The aim is to find the biaxial strain in the (11-20) plane that brings the mean nearest-neighbour distance of HfCo6Si2Ge4 (P-6m2) to 2.4226 Å, within a tolerance of 0.0040 Å. The calculations are carried out with PBEsol in VASP. Only the settings -2, -1, 0, +1 and +2 % were available for the calculations.

The initial run at 0 % returned 2.3888 Å. Given that stretching a crystal usually moves its atoms apart, a value that is too low indicates on which side the next setting should lie. Accordingly, +1 % was chosen and gave 2.4065 Å. The last two results, joined by a straight line, indicate roughly +1.9 %. At +2 %, the closest setting, the result was 2.4243 Å. The result agrees with the target of 2.4226 Å within the tolerance, so no further runs are needed. The search took three runs.